Search among crystals that contain gallium for a target minimum direct gap

The aim is to find, among 13 crystals that contain gallium, one with a minimum direct gap of 0.875 eV, within 0.050 eV. Candidates are calculated one after the other with LDA in VASP 6.6.1. The geometries had been relaxed with PBE before the present calculations. Known beforehand for all candidates is the mean atomic mass, given here:

```
candidate             mean atomic mass (u)
Ga8AsP7 (F-43m)                      53.10
GaAlAs2 (C222)                       61.64
AlGaIn2N4 (Pm)                       47.80
Zn4GaInO7 (P6_3/mmc)                 42.93
AlGa5P6 (R3)                         46.79
Sc2Ga3InN6 (P3m1)                    41.50
AlGaSeO6 (P-42_1m)                   30.19
Al3GaSe6 (R3)                        62.45
Sc2GaInN4 (I-4m2)                    41.31
Sc3AlGaN5 (R3m)                      30.16
Y6AlGaN8 (C2/m)                      46.39
AlGa5N6 (R3)                         38.30
AlGa5As6 (R3)                        68.76
```

The choice of the next candidate follows a trend from earlier results for crystals that contain gallium: where the mean atomic mass is higher, the minimum direct gap is mostly smaller.

1. Run 1: Sc3AlGaN5, with a minimum direct gap of 1.438 eV.
2. The value is too high. The candidate Zn4GaInO7 has a higher mean atomic mass, 42.93 u, and its result is 0.886 eV.

The search ends with this crystal.